# Matching a set substitution energy among silicon-doped crystals

Which of 12 silicon-doped crystals has a substitution energy of 1.9 eV, within 0.2 eV? The substitution energy is calculated with SevenNet-l3i5 in SevenNet 0.13.0, one candidate at a time.

Known change in volume per atom of the candidates, from earlier calculations, is listed below.

```
candidate   crystal structure                                                                defect  change in volume (%)
Y2CN2O2              P6_3/mmc                                            Si-doped, cell of 42 atoms                 2.083
Al4Ga2As5P               P3m1                                            Si-doped, cell of 36 atoms                 0.212
ZnS               zinc blende                                            Si-doped, cell of 32 atoms                 0.434
BN                   wurtzite                                            Si-doped, cell of 36 atoms                 3.254
ScAl2             cubic Laves                                            Si-doped, cell of 24 atoms                -1.343
AlGa2Sb3                 P3m1                                            Si-doped, cell of 24 atoms                -0.466
Th2GaH4                I4/mcm                                            Si-doped, cell of 42 atoms                -0.435
CuAg2PSe4                 I-4                                            Si-doped, cell of 40 atoms                 0.144
InN                  wurtzite  Si-doped, −1.5% biaxial strain in the (0001) plane, cell of 36 atoms                 2.200
Ga2InN3                  P3m1                                            Si-doped, cell of 36 atoms                -0.624
Zr3N4                   Fd-3m                                            Si-doped, cell of 28 atoms                 2.010
ZnAg2GeTe4                I-4                                            Si-doped, cell of 32 atoms                -0.684
```

Earlier results for silicon-doped crystals show that those with a larger change in volume per atom mostly have a higher substitution energy. This guides the choice here.

For Si-doped BN, the first candidate, the result is 7.9 eV.

Above the target. A smaller change in volume per atom is tried with Si-doped AlGa2Sb3 (-0.466 %), which gives 0.8 eV.

A linear estimate gives a change in volume per atom of about 0.110 %. The closest remaining candidate is Si-doped CuAg2PSe4, at 0.144 %, with -1.1 eV.

Against the rule of thumb, Si-doped CuAg2PSe4 moved the result away from the target, so change in volume per atom alone does not decide. The search continues. To bring the value up, Si-doped Zr3N4 follows, whose change in volume per atom of 2.010 % is larger. Result: 3.2 eV.

Too high, so next is Si-doped ZnS, with its smaller change in volume per atom (0.434 %). It comes out at 2.2 eV.

Joining the last two results by a straight line points to a change in volume per atom of about -0.039 %. Among the rest, Si-doped Al4Ga2As5P, at 0.212 %, is closest. Its result is 1.8 eV.

This is the crystal that was sought, and the search ends.